Setting the mean nearest-neighbour distance of ZrSnSe4 (P2/m) by variation of biaxial strain in the (100) plane

The aim was to find the biaxial strain in the (100) plane at which the mean nearest-neighbour distance of ZrSnSe4 (P2/m) reached 2.6646 Å, within 0.0020 Å. This was determined by calculations with LDA in SIESTA. Only the settings -3, -1.5, 0, +1.5 and +3 % were accessible to the calculations.

Starting at +3 %, the calculation gave a value of 2.6998 Å. The current value was too high, and because stretching a crystal usually moves its atoms apart, the search turned to the side this implied. At +1.5 % the result was 2.6906 Å.

Drawing a straight line through the two most recent results gave an estimate of about -2.7 %. At -3 %, the nearest setting available, the value was 2.6648 Å. The value was within the tolerance, so the search concluded after three runs.